The task is to find a thickness of a film with (001) faces for Na2S (Pnma). At that thickness of a film with (001) faces, the band gap should be 1.905 eV, within 0.002 eV. Calculations with PBEsol in VASP answer this. The settings at which a calculation may be performed are restricted to 4.2, 8.3, 12.5 and 16.6 Å.

At 4.2 Å, the first run yields 1.659 eV.

The first run used a setting at one end of the range. Its result was too low. Only settings on one side remain. The next run uses 12.5 Å. It gives 1.905 eV. This result is within the tolerance. In total the search used two runs.